**Search for a target electron affinity among films that contain selenium**

The search seeks, among 10 films that contain selenium, one with an electron affinity of 4.1 eV to within 0.1 eV, calculating each candidate in turn with LDA in PySCF 2.15.1. The calculations use structures relaxed earlier with PBEsol. From earlier calculations, the candidates have the following band gaps.

| candidate | crystal structure | film | band gap (eV) |
|---|---|---|---|
| Ge2SeS(010) | Cm | 9.6 Å | 0.573 |
| Ge3Se2O4(101) | – | 7 Å, Se at the surface | 0.602 |
| SnPbSeS(11-20) | R3m | 6.3 Å | 0.288 |
| Hg2SeS(110) | – | 9 Å, S at the surface | 0.565 |
| Hg5Se4S(11-20) | R3m | 8.6 Å | 0.533 |
| SnPbTeSe(11-20) | R3m | 4.4 Å | 1.027 |
| ZnSe(10-10) | wurtzite | 10.3 Å | 1.641 |
| GePbSeS(100) | Pmn2_1 | 4.1 Å | 1.044 |
| In2SeS(100) | Pmn2_1 | 4.0 Å | 1.134 |
| HgSe(11-20) | wurtzite | 10.9 Å | 0.498 |

The choice is guided by earlier results for films that contain selenium, in which the electron affinity is mostly smaller where the band gap is larger.

The first calculation, of HgSe(11-20), yields 4.9 eV. The value is too high. In2SeS(100) is calculated next, because its band gap of 1.134 eV is larger. The result is 4.6 eV. Too high, so the search turns to a larger band gap, choosing ZnSe(10-10) (1.641 eV), which gives 4.1 eV. This crystal is therefore the one sought, and the search ends.